### Finding the uniaxial strain along z at which BAs (zinc blende) reaches a chosen pressure

We want to find the uniaxial strain along z at which BAs (zinc blende) has a pressure of 3.7 GPa, within 0.3 GPa. The runs are done with LDA, using the unnamed plane-wave code. We should keep in mind that runs can only be made at the following settings: -3, -2.5, -2, -1.5, -1, -0.5, +0.5, +2 and +3 %.

We begin at -3 % and obtain 4.8 GPa. The value so far is too high. Since stretching a crystal lowers the pressure in it, the next setting should lie on the side this indicates, and so we take -1.5 %, which gives 2.3 GPa.

The straight line through the two most recent results crosses the target close to -2.34 %. So we run at -2.5 %, the nearest setting, and get 3.9 GPa. With this the target of 3.7 GPa is reached within the tolerance, and the search ends after three runs.